Among 8 crystals that contain hydrogen, one was sought with a band gap of 2.1 eV, within 0.2 eV. The PBEsol calculations, run in Quantum ESPRESSO 7.5, took one candidate at a time.

For each candidate, the formation energy was known from previous calculations. These values are collected in the following table.

```
candidate  structure  formation energy (eV/atom)
Li2HCl          R-3m                     -1.0793
Li4H3I         Pm-3m                     -0.3514
CsB3H3         Fm-3m                     -0.3118
ZnCdH2F2        Cmmm                     -0.9229
PbH4            Cmcm                      0.1504
Mg3CdH8         Cmmm                     -0.0886
Ni2HN          P-4m2                      0.0815
K4HF3          Pm-3m                     -2.0956
```

Earlier results for crystals that contain hydrogen showed that those with a higher formation energy mostly had a smaller band gap, and this guided the choice. The first candidate was Li2HCl, with a band gap of 3.9 eV. The value was too high, pointing to a higher formation energy. The next candidate, CsB3H3 with -0.3118 eV/atom, gave 4.1 eV. CsB3H3 went against the rule of thumb and moved the result away from the target. Other factors besides the formation energy were at work, and the search continued. Since the value was above the target, PbH4 was tried next, with a higher formation energy of 0.1504 eV/atom. The result was 0.0 eV. The last two points, on a straight line, placed the target at a formation energy of about -0.0863 eV/atom. Among those left, Mg3CdH8 with -0.0886 eV/atom came closest. Its result was 2.1 eV. This was the crystal in question, since its value lay within the tolerance of the target.